Finding the thickness of a film with (11-20) faces that gives SnPb (R-3m) a chosen work function

This section looks for the thickness of a film with (11-20) faces at which SnPb (R-3m) has a work function of 3.818 eV. A deviation of 0.004 eV is allowed. The calculations use PBEsol in Quantum ESPRESSO. Runs are possible only at the following settings: 5.1, 6.8, 8.5 and 10.2 Å.

A first run is made at 8.5 Å. It gives 3.831 eV. This is too high. One result is not enough to tell which way to change the setting. I therefore tried 10.2 Å, which gives 3.820 eV. The result matches 3.818 eV within the tolerance. So the search stops after two runs.